# Tuning HCl (I4mm) to a chosen minimum direct gap by varying the pressure

We want to find the pressure that brings the minimum direct gap of HCl (I4mm) to 5.123 eV, give or take 0.005 eV, using rev-vdW-DF2 in VASP 6.6.1. Runs can be done at 0, 1, 2, 3 and 4 GPa, but not at any setting in between or beyond.

We start at 0 GPa and get 5.075 eV. The value from the first run, taken at one end of the settings, is too low. Settings on one side are all that is left to try. Next comes 2 GPa, giving 5.122 eV. That is close enough to the target of 5.123 eV, so the search ends after two runs.